This search uses PET-OMat-S+D3(BJ) in UPET 0.3.1 to find out at which pressure the mean nearest-neighbour distance of Si7SnC8 (Cm) comes to 1.8660 Å, within 0.0010 Å. The available settings are limited to 0, 3, 6 and 9 GPa.

The search opens with a run at 3 GPa. The result is 1.8814 Å.
So far the result is too high, and pressure usually brings the atoms closer together. That points to 9 GPa, and the run there gives 1.8659 Å.
That is within tolerance of the target, so the search stops here after two runs.